In search of the right biaxial strain in the (001) plane: the volume per atom of In5As3N2 (C2)

At which biaxial strain in the (001) plane does the volume per atom of In5As3N2 (C2) reach 22.052 Å³, within 0.020 Å³? Calculations with PBEsol in Quantum ESPRESSO are used to answer this question. Within this study, a crystal can be computed at -1.5, -1, -0.5 and 0 % only.

An initial run is made at 0 %, and it gives 22.173 Å³. It is well established that stretching a crystal usually gives it more volume. As the current result was too high, the setting -0.5 % was the sensible next choice, and it returned 22.060 Å³. The value is acceptably close to 22.052 Å³, and no further runs are required.